For AlIn2AsP2 (P3m1), the pressure is varied until the lattice parameter a comes to 4.09 Å, within 0.01 Å. The calculations use r2SCAN in VASP 6.6.1. Runs are possible at 0, 1.5, 3 and 6 GPa only.

Run 1, at 0 GPa: 4.12 Å.

Pressure usually shortens the lattice parameters. With the value too high, 1.5 GPa is the next setting, and it yields 4.09 Å.

This is within the tolerance, and the search ends after two runs.